### Finding the strain along [0001] under uniaxial stress that gives Li3Bi (P6_3/mmc) a chosen mean nearest-neighbour distance

This search uses PET-OMat-S in UPET 0.3.1 to find the strain along [0001] under uniaxial stress at which Li3Bi (P6_3/mmc) reaches a mean nearest-neighbour distance of 2.7473 Å within 0.0020 Å. The calculations can only be run at the following settings: -2.4, -1.6, -0.8 and 0 %.

The first run, at 0 %, gives 2.7690 Å.

The result so far is too high. Since stretching a crystal usually moves its atoms apart, the next setting should lie on the side that corrects this, so we ran -1.6 %, which gave 2.7479 Å.

That is close enough to the target of 2.7473 Å, and no further runs were needed. In total the search took two runs.